Finding the right minimum direct gap among crystals that contain phosphorus

We search 10 crystals that contain phosphorus for a minimum direct gap of 1.71 eV, within 0.04 eV, calculating one candidate after another with LDA as implemented in CP2K 2026.2. The structures used here come from a prior relaxation with r2SCAN.

The candidates and their known mean atomic mass are as follows.

| candidate | mean atomic mass (u) |
|---|---|
| AlGa2In2P5 (I-4m2) | 55.1 |
| Al4As3P (Cm) | 45.5 |
| Ga5As4P (R3m) | 67.9 |
| Ga2In3P5 (Imm2) | 63.9 |
| Al4Ga2AsP5 (Cm) | 39.8 |
| ZnP4 (P4_12_12) | 37.9 |
| Na2PHO4 (P2_1) | 17.7 |
| Al6AsP5 (Cm) | 32.6 |
| GaInP2 (P-4m2) | 61.6 |
| Ga2BP3 (Cmc2_1) | 40.5 |

Among crystals that contain phosphorus, earlier results indicate that the mean atomic mass and the minimum direct gap tend to move in opposite directions. This is used to guide the choice.

1. The first candidate is ZnP4, with a minimum direct gap of 0.93 eV.
2. With the result below the target, we try Al6AsP5, whose mean atomic mass of 32.6 u is lower. Its result is 1.68 eV.

That makes it the crystal the search was after, and it ends after two runs.